## Screening crystals that contain scandium by mean nearest-neighbour distance

Calculations with r2SCAN in VASP 6.6.1 are used, one candidate at a time, to find which of 10 crystals that contain scandium reaches a mean nearest-neighbour distance of 2.16 Å, allowing 0.02 Å. The following table lists the candidates with the mean atomic mass of each, taken as known.

| candidate | mean atomic mass (u) |
|---|---|
| ScTaO4 (P2_1/c) | 48.3 |
| ScCdGe (P6_3mc) | 76.7 |
| Sc3PbC (Pm-3m) | 70.8 |
| Y3Sc2AlN6 (Cm) | 39.0 |
| LuSc2N3 (Immm) | 51.2 |
| Sc3InO (Pm-3m) | 53.1 |
| Sc2AlInN4 (Pmm2) | 36.0 |
| Sc2AlInN4 (Cm) | 36.0 |
| Y3Sc2Al3N8 (Cm) | 34.4 |
| Sc3In2N5 (Immm) | 43.5 |

For crystals that contain scandium, earlier calculations indicate that where the mean atomic mass is higher, the mean nearest-neighbour distance is mostly larger as well. This trend steers the search. The crystal ScCdGe comes first, and its mean nearest-neighbour distance turns out to be 2.79 Å. That is too high, so a crystal with a lower mean atomic mass is chosen next: Sc2AlInN4 (Pmm2), whose mean atomic mass is 36.0 u. It gives 2.18 Å. The result lies within the allowed deviation from the target, and this crystal ends the search.